It is to be determined at which strain along [001] under uniaxial stress a volume per atom of 14.855 Å³ ± 0.020 Å³ is obtained for Ti4Si3Ge (Fmmm). MACE-MPA-0 calculations are run in MACE 0.3.16 for this. The runs are restricted to -2.4, -1.2, 0, +1.2 and +2.4 %.

First, +1.2 % is tried. This gives 14.999 Å³. It is known that stretching a crystal usually gives it more volume. With the current value too high, the search was therefore moved to 0 %, which gave 14.905 Å³. A straight line through the last two runs reaches the target at about −0.6 %. The nearest available setting, −1.2 %, gives 14.822 Å³. No available setting gives a result within the tolerance. The target of 14.855 Å³ lies between the results for the neighbouring settings −1.2 % and 0 %, but neither result is close enough. The closest is −1.2 %, with 14.822 Å³. A straight line between the two results reaches 14.855 Å³ at about −0.7 %.